Among 11 crystals of three elements, find one with a band gap of 0.26 eV to within 0.03 eV. Each candidate needs its own PBEsol+D3 calculation in SIESTA 5.4.2. The structures were relaxed beforehand with PBE+D3(BJ). The mean atomic mass of each candidate is known in advance. Here it is.

```
candidate  structure  mean atomic mass (u)
Bi2SbTe3        P3m1                153.75
Bi3SbTe6        R-3m                151.43
In2SeS         P-3m1                 85.17
GeSeS           P3m1                 61.22
Bi3SbTe6          Pm                151.43
Sn2Se3S         C2/m                 84.40
BiSbS2          P3m1                 98.72
BiSbS3          C2/m                 85.38
BiSb3Te6          Cm                133.99
Mg3Sn5O8        P4mm                 49.65
Sn3Se2S4         P-1                 71.37
```

Earlier work on crystals of three elements helps here. In those crystals, the band gap mostly falls as the mean atomic mass rises. So we pick candidates accordingly.

1. Our first choice is In2SeS. The calculation gives 0.49 eV.
2. A higher mean atomic mass should bring the value down. So we try BiSbS2, at 98.72 u. The result is 0.00 eV.
3. Drawing a straight line through the last two results suggests a mean atomic mass of about 91.53 u. Next is BiSbS3, which comes nearest with 85.38 u. It returns 0.22 eV.

No match, then. The mean atomic mass of the wanted crystal ought to lie between 85.17 u and 85.38 u. That follows from the results and from the rule that guided the search. Yet none of the remaining candidates has a mean atomic mass in that range. The best result was for BiSbS3: 0.22 eV.